Using r2SCAN+rVV10 in the unnamed code, we calculate the substitution energy of 13 ruthenium-doped crystals one at a time until we find one at 3.3 eV, within 0.3 eV. Below are the values of distance to the site's neighbours for all candidates, as obtained in earlier calculations.

```
candidate,crystal structure,defect,mean distance to neighbours (Å)
Zr2AuIrSn2,R3m,"Ru-doped, cell of 24 atoms",2.713
LaNbO4,I4_1/a,"Ru-doped, cell of 48 atoms",1.831
Rh,fcc,"Ru-doped, cell of 27 atoms",2.658
ThOs2Si2,I4/mmm,"Ru-doped, cell of 25 atoms",2.394
Ir3W,P6_3/mmc,"Ru-doped, cell of 24 atoms",2.716
LiLa2FeO6,R-3,"Ru-doped, cell of 40 atoms",1.932
FeNi3,Cu3Au type,"Ru-doped, cell of 32 atoms",2.507
Cu2ZnSnS4,I-42m,"Ru-doped, cell of 32 atoms",2.252
ZnS,P6_3mc,"Ru-doped, cell of 32 atoms",2.338
InP,zinc blende,"Ru-doped, cell of 32 atoms",2.275
Ta5NbN6,Cm,"Ru-doped, cell of 24 atoms",2.300
HfSiO4,I4_1/amd,"Ru-doped, cell of 48 atoms",2.208
VIr3,Cu3Au type,"Ru-doped, cell of 32 atoms",2.676
```

For ruthenium-doped crystals, previous results suggest that the distance to the site's neighbours and the substitution energy tend to move in opposite directions: a larger distance to the site's neighbours mostly means a lower substitution energy. The search makes use of this. Our first calculation was for Ru-doped FeNi3. Its substitution energy is 0.9 eV. The target lies higher, so we went to a crystal with a smaller distance to the site's neighbours: Ru-doped Ta5NbN6, at 2.300 Å, which gives 4.6 eV. The last two results define a straight line that reaches the target at a distance to the site's neighbours of about 2.373 Å. Among those left, Ru-doped ThOs2Si2 is closest (2.394 Å), and its result is -0.5 eV. A straight line through the last two results puts the target at a distance to the site's neighbours of about 2.324 Å. Of the remaining candidates, Ru-doped ZnS (2.338 Å) comes nearest, and it gives 3.4 eV. This is within the tolerance, so this crystal is the one sought.